**Matching a required minimum direct gap within crystals that contain tin**

Which of 15 crystals that contain tin has a minimum direct gap of 1.77 eV, within 0.10 eV? The minimum direct gap is calculated with PBE in GPAW, one candidate at a time.

For each candidate, the volume per atom from earlier calculations is:

```json
[
  {"candidate": "K2SnPbCl6", "structure": "P4/mmm", "volume per atom (Å³)": 35.660},
  {"candidate": "Si3SnO8", "structure": "Fmm2", "volume per atom (Å³)": 20.527},
  {"candidate": "ScTaSn2O6", "structure": "Pmm2", "volume per atom (Å³)": 14.330},
  {"candidate": "BaTi2SnO6", "structure": "Amm2", "volume per atom (Å³)": 13.404},
  {"candidate": "Cs2SnPbBr6", "structure": "P4/mmm", "volume per atom (Å³)": 42.281},
  {"candidate": "MgGeSn2N4", "structure": "C2", "volume per atom (Å³)": 15.086},
  {"candidate": "MgSnN2", "structure": "I-42d", "volume per atom (Å³)": 14.278},
  {"candidate": "Mg2SiSnO6", "structure": "R3", "volume per atom (Å³)": 10.315},
  {"candidate": "Ca2ZrSnO6", "structure": "I4/m", "volume per atom (Å³)": 13.152},
  {"candidate": "TiSnPb2O6", "structure": "I4mm", "volume per atom (Å³)": 14.832},
  {"candidate": "SnSiO4", "structure": "Pmn2_1", "volume per atom (Å³)": 10.224},
  {"candidate": "BaAg2SnSe4", "structure": "I222", "volume per atom (Å³)": 29.521},
  {"candidate": "SiGe7Sn2C10", "structure": "C2", "volume per atom (Å³)": 12.873},
  {"candidate": "SnPb2S4", "structure": "Ama2", "volume per atom (Å³)": 27.600},
  {"candidate": "NaSnBr2F", "structure": "P4/mmm", "volume per atom (Å³)": 31.889}
]
```

Earlier results for crystals that contain tin show that a larger volume per atom mostly goes with a smaller minimum direct gap. This guides the choice of candidates. First candidate: MgGeSn2N4. Its minimum direct gap comes out as 0.92 eV. The value lies below the target, so SnSiO4 is chosen for its smaller volume per atom, 10.224 Å³. It yields 1.74 eV. This meets the target within the tolerance, so the search ends here with this crystal.